# Search over strain along [010] under uniaxial stress for a target density in ZrTaVSi6 (P2)

The question for this part of the work was at what strain along [010] under uniaxial stress the density of ZrTaVSi6 (P2) comes to 6.21 g/cm³, within 0.01 g/cm³. We answered it with r2SCAN calculations in VASP. Our runs are restricted to -0.75, 0, +0.75 and +1.5 %, which means any answer must come from among these points.

We began at 0 % and obtained 6.25 g/cm³. The value obtained so far was too high, and since stretching a crystal usually lowers its density, the search moved to +1.5 %, which gave 6.18 g/cm³. Drawing a straight line through the two most recent results puts the target near +0.86 %. We therefore chose +0.75 %, which is as close as the settings allow, and found 6.21 g/cm³. The result matches the target of 6.21 g/cm³ within the tolerance, and with three runs made the search was finished.